Among 12 films with (11-20) faces, one with a minimum direct gap of 0.55 eV, within 0.10 eV, is sought. Calculations use PBEsol in VASP 6.6.1, one candidate per run. Candidate mean nearest-neighbour distances from earlier calculations are tabulated below.

```
candidate            crystal structure   film  mean nearest-neighbour distance (Å)
ScAlN2(11-20)                     R-3m  6.1 Å                               1.9370
AuAsTe2(11-20)                    P3m1  4.7 Å                               2.6180
ScBN2(11-20)                      P3m1  4.6 Å                               1.6314
CaAgAs(11-20)                 P6_3/mmc  4.4 Å                               2.7073
Al2Ga3Sb2As3(11-20)                R3m  8.3 Å                               2.4858
In3Sb2P(11-20)                    P3m1  4.5 Å                               2.6404
Zn2HgTe3(11-20)                   P3m1  6.6 Å                               2.6235
BeO(11-20)                    wurtzite  8.1 Å                               1.5869
MgZn2S3(11-20)                    P3m1  3.9 Å                               2.2511
Al3Ga2AsP4(11-20)                  R3m  3.9 Å                               2.3044
Y2SO2(11-20)                     P-3m1  5.6 Å                               2.2934
AlInAsP(11-20)                     R3m  4.1 Å                               2.3865
```

Earlier results for films with (11-20) faces show that a larger mean nearest-neighbour distance mostly goes with a smaller minimum direct gap. This guides the choice among films with (11-20) faces.

Y2SO2(11-20) is calculated first. Its minimum direct gap is 2.14 eV. The last value is too high. Moving to a larger mean nearest-neighbour distance, the next candidate is CaAgAs(11-20), with 2.7073 Å. It gives 0.50 eV. The target of 0.55 eV is met by this crystal, and the search stops here.